At which biaxial strain in the (0001) plane does the volume per atom of La2TiFeO6 (R-3) come to 12.11 Å³, within 0.02 Å³? This is answered with calculations using PBEsol in VASP. At settings other than -2, -1, 0, +1 and +2 %, no runs could be done.

The first run, at 0 %, gives 11.99 Å³. Up to this point the value was too low. It is known that stretching a crystal usually gives it more volume, so the search moved to +2 % and obtained 12.23 Å³. A straight line through the last two runs reaches the target at about +1.0 %. The nearest available setting is +1 %, which gives 12.11 Å³. The result lies close enough to 12.11 Å³ to count as a match, and the search stopped here.